At which pressure does the lattice parameter b of SiGe7 (Cm) come to 3.895 Å, to within 0.004 Å? Calculations with PET-OMAD-S in UPET are used to answer this. Calculations are available only at the following settings: 0, 1, 2 and 4 GPa.

A first calculation at 0 GPa returns 3.969 Å.

So far the result is too high. It is known that pressure usually shortens the lattice parameters. The search therefore moves to 1 GPa, which yields 3.951 Å.

The straight line defined by the last two runs meets the target at approximately 4.1 GPa. The next run is therefore made at 4 GPa, the nearest available setting, giving 3.897 Å.

This value meets the target of 3.895 Å within the tolerance, which concludes the search.